## How share of S replaced by Te controls the band gap of Mg2HgSeS2 (P3m1)

For Mg2HgSeS2 (P3m1), the band gap depends on share of S replaced by Te. Which value gives 0.26 eV, within 0.02 eV? PBEsol calculations in Quantum ESPRESSO decide. We may pick from 0, 12.5, 50, 87.5 and 100 %. No other setting can be run.

The search begins at 12.5 %, with a result of 0.57 eV. Too high, then. With one run, the direction is not yet clear. We try 0 % next and get 0.61 eV. This step made things worse. A run on the other side, at 50 %, gives 0.47 eV. Right direction, too short a step. We go on to 87.5 % and get 0.26 eV. The result matches 0.26 eV within the tolerance. We stop here.